### Solution: choosing the biaxial strain in the (001) plane that gives MnCoNi3Pd3 (P-4m2) its wanted mean nearest-neighbour distance

The task is to find the biaxial strain in the (001) plane at which MnCoNi3Pd3 (P-4m2) has a mean nearest-neighbour distance of 2.548 Å, within 0.001 Å. The runs use r2SCAN in VASP 6.6.1. Runs can be done only at -3, -2, -1 and 0 %.

To begin, 0 % is tried, giving 2.561 Å.

Next step: −2 %, chosen because the value is too high and stretching a crystal usually moves its atoms apart. This run gives 2.548 Å. With 2.548 Å at −2 %, the target of 2.548 Å is met after two runs.